# Band gap of SiO2 (P3_221) as a function of thickness of a film with (0001) faces

Goal: find the thickness of a film with (0001) faces at which the band gap of SiO2 (P3_221) equals 3.531 eV to within 0.010 eV. Method: PBEsol calculations in the unnamed plane-wave code. The available settings are 5.4, 9.1, 12.7 and 16.3 Å. Values between them cannot be run.

The first setting tried is 9.1 Å, which gives 3.708 eV. This is too high. One run does not show which direction to go, so a second run is made at 12.7 Å. It gives 3.774 eV. The direction was wrong, so the next setting is on the other side: 5.4 Å. It gives 3.527 eV. The result meets the target of 3.531 eV within the tolerance. The search stops here.